At which biaxial strain in the (001) plane does the density of YIn3 (Cu3Au type) reach 7.50 g/cm³, within 0.02 g/cm³? Calculations with PBE in Quantum ESPRESSO 7.5 answer this. The choice is limited to -4.5, -3, -1.5 and 0 %, since these are the only settings at which runs can be made.

The search starts at 0 %, with a result of 7.23 g/cm³. Here the value is too low, and stretching a crystal usually lowers its density. This points to -3 % as the next setting, which yields 7.51 g/cm³. Since this falls within the tolerance, the search is complete after two runs. Between the runs, the value would equal 7.50 g/cm³ at roughly -2.89 %.